Out of 11 crystals that contain yttrium, which one has an effective hole mass of 0.510 mₑ within 0.040 mₑ? Candidates are calculated one at a time with PBEsol in VASP 6.6.1 to answer this. Earlier calculations already give the minimum direct gap for every candidate, as listed here:

| candidate | structure | minimum direct gap (eV) |
|---|---|---|
| YOF | R-3m | 4.9 |
| NaYBr2Cl2 | R3m | 3.8 |
| RbYS2 | R-3m | 2.8 |
| Li4YNbN4 | P2/m | 1.0 |
| Y3Al2InN6 | Cm | 1.4 |
| Y2Se2S | P-6m2 | 1.6 |
| Ba3Y2O5F2 | I4/mmm | 3.8 |
| YScAlN3 | C2/m | 0.4 |
| YSc2GaN4 | I4/mmm | 0.4 |
| LuYH6O6 | P-6 | 3.7 |
| YNbO4 | P-4m2 | 2.1 |

Among crystals that contain yttrium, earlier results indicate that a larger minimum direct gap usually goes with a larger effective hole mass. That trend is used to guide the search. The first candidate is LuYH6O6, and its effective hole mass comes out at 0.995 mₑ. As the result lies above the target, the search continues with RbYS2, where the minimum direct gap is smaller at 2.8 eV, and obtains 0.537 mₑ. This is the crystal we were looking for, so the search stops here.